The goal is the strain along [001] under uniaxial stress at which MgO (P4_2/mnm) has a uniaxial stress of -3.2 GPa, to within 0.3 GPa. Each run uses LAK in VASP. The choice of setting is limited to -2, -1, +1 and +2 %.

We start at +1 % and get 1.4 GPa. The result is too high, and more stretching needs more tensile stress. So -2 % is the next setting. It yields -3.1 GPa. Close enough to the target of -3.2 GPa. The search ends after two runs.